Band gap across crystals of space group Amm2 that contain tellurium: locating a wanted value

Our target is a band gap of 1.16 eV, with a tolerance of 0.05 eV, somewhere among 13 crystals of space group Amm2 that contain tellurium. We calculate the candidates one by one with r2SCAN in GPAW. The table below lists the formation energy of every candidate, as known from earlier calculations.

```json
[
  {"candidate": "ZnCd3Te4", "formation energy (eV/atom)": -0.5535},
  {"candidate": "Cd2Hg2TeSeS2", "formation energy (eV/atom)": -0.4683},
  {"candidate": "Cd2Pb2TeSeS2", "formation energy (eV/atom)": -0.5483},
  {"candidate": "Rb6SbPTe8", "formation energy (eV/atom)": -0.7943},
  {"candidate": "Sc2Zr4GaTe2", "formation energy (eV/atom)": -0.7654},
  {"candidate": "ZnCd3TeSe2S", "formation energy (eV/atom)": -0.6713},
  {"candidate": "ZnCd3Te3Se", "formation energy (eV/atom)": -0.6075},
  {"candidate": "Cs3KTi2Ag4Te8", "formation energy (eV/atom)": -0.8714},
  {"candidate": "ScZr5VTe2", "formation energy (eV/atom)": -0.5117},
  {"candidate": "K6SbPTe8", "formation energy (eV/atom)": -0.7903},
  {"candidate": "CdCu4HgSn2Te8", "formation energy (eV/atom)": -0.2417},
  {"candidate": "Mg2Cd2TeSeS2", "formation energy (eV/atom)": -1.0679},
  {"candidate": "ZnCd3TeSe3", "formation energy (eV/atom)": -0.7136}
]
```

The search is guided by a trend seen in earlier results for crystals of space group Amm2 that contain tellurium. Those with a higher formation energy mostly have a smaller band gap. We start with ZnCd3TeSe3, which gives 1.07 eV. Since the value is too low, we pick Sc2Zr4GaTe2, whose formation energy is lower at -0.7654 eV/atom. The calculation gives 0.00 eV. Here the rule of thumb fails: the result for Sc2Zr4GaTe2 lies further from the target. The formation energy is only part of the picture, and the search continues. Since the value is too low, we pick Mg2Cd2TeSeS2, whose formation energy is lower at -1.0679 eV/atom. The calculation gives 1.64 eV. Too high, so we choose a higher formation energy. The next candidate is Cs3KTi2Ag4Te8 (-0.8714 eV/atom), which gives 1.14 eV. That settles it after four runs: this crystal is the one we were looking for.